Calculations with optB88-vdW in CP2K were run to find the biaxial strain in the (001) plane that brings the mean nearest-neighbour distance of Ta (bcc) to 2.873 Å, within 0.001 Å. Runs are restricted to -1.5, -0.75, 0, +0.75 and +1.5 %, and no intermediate settings can be computed.

With the first setting, -0.75 %, the value is 2.863 Å.

Because stretching a crystal usually moves its atoms apart, a value that is too low calls for a move toward 0 %. The run there gives 2.868 Å.

A straight line through the last two runs reaches the target at about +0.75 %. The nearest available setting is +0.75 %, which gives 2.873 Å.

This lies within the tolerance, and the search ends here.

The table below gives every run in the order of execution.

| strain (%) | mean nearest-neighbour distance (Å) |
|---|---|
| -0.75 | 2.863 |
| 0 | 2.868 |
| 0.75 | 2.873 |